Aim of this experiment: find, among 11 films with (0001) faces, one with a minimum direct gap of 0.46 eV (tolerance 0.10 eV). Method: PBEsol in VASP, one candidate after the other.

The following table gives, for each candidate, the mean nearest-neighbour distance as found in earlier calculations.

```
candidate	crystal structure	film	mean nearest-neighbour distance (Å)
MgSnO3(0001)	R-3	9.4 Å	1.993
InCu3O2(0001)	R-3m	6.5 Å	1.915
Na3Sb(0001)	P6_3/mmc	9.5 Å	3.082
Sr3GaN3(0001)	P6_3/m	8.1 Å	2.189
CaMg2Sb2(0001)	P-3m1	14.9 Å	2.882
AlGaO3(0001)	R-3	13.3 Å	1.863
Si2SO3(0001)	–	7 Å, S at the surface	1.673
K3Sb(0001)	P6_3/mmc	21.4 Å	3.517
Al2O3(0001)	–	11 Å, Al at the surface	1.812
YbMg2Sb2(0001)	P-3m1	14.8 Å	2.873
Te(0001)	P3_221	11.9 Å	3.049
```

Earlier results for films with (0001) faces show that those with a larger mean nearest-neighbour distance mostly have a smaller minimum direct gap. This guides the choice of the next candidate.

We begin with YbMg2Sb2(0001). Result: 1.59 eV.

The value exceeds the target. A candidate with a larger mean nearest-neighbour distance is K3Sb(0001) (3.517 Å), and its result is 0.53 eV.

This value matches the target of 0.46 eV, so the crystal is the one sought, and we stop here.